The aim is to find, among 10 crystals that contain vanadium, one whose formation energy comes to -0.4020 eV/atom, within 0.0800 eV/atom. I ran PBE in SIESTA 5.4.2 for one candidate at a time.

The table below lists the mean nearest-neighbour distance of each candidate, taken from earlier calculations.

| candidate | structure | mean nearest-neighbour distance (Å) |
|---|---|---|
| NaVNiO4 | Cmcm | 1.83 |
| V2W | cubic Laves | 2.62 |
| ZrVRe | Imma | 2.77 |
| VPt2 | Immm | 2.70 |
| HfTaV4 | R-3m | 2.67 |
| ZrVTeS7 | P1 | 2.35 |
| Ta3VC4 | Cmmm | 2.19 |
| Ta3NbV2N6 | P3 | 2.04 |
| VWO5 | Amm2 | 1.88 |
| VSeO | Cmmm | 2.13 |

The choice of candidates follows earlier results for crystals that contain vanadium: there, those whose mean nearest-neighbour distance is larger mostly have a formation energy that is higher as well. I calculated VPt2 first. The result was -0.5591 eV/atom. The result was below the target, so the next run was ZrVRe, with its larger mean nearest-neighbour distance of 2.77 Å. It gave -0.3762 eV/atom. That matches the target of -0.4020 eV/atom within the tolerance, which makes this crystal the one sought. The search took two runs.